The volume per atom of Cd3Br2Cl2F2 (Fmmm) depends on the strain along [010] under uniaxial stress, and PET-OMAD-S+D3(BJ) runs in UPET are used to find where it reaches 27.554 Å³, within 0.020 Å³. Only the settings -1, 0, +1 and +2 % are supported for runs.

At 0 %, the first run yields 27.401 Å³. The current value is too low. Since stretching a crystal usually gives it more volume, the next run uses +2 %, which gives 27.704 Å³. From the last two runs, a linear estimate places the target at about +1.0 %. At +1 %, the nearest setting available, the result is 27.549 Å³. This is within the tolerance of the target, and the search ends after three runs.

The following table records every run in the sequence in which it was carried out.

| strain (%) | volume per atom (Å³) |
|---|---|
| 0 | 27.401 |
| 2 | 27.704 |
| 1 | 27.549 |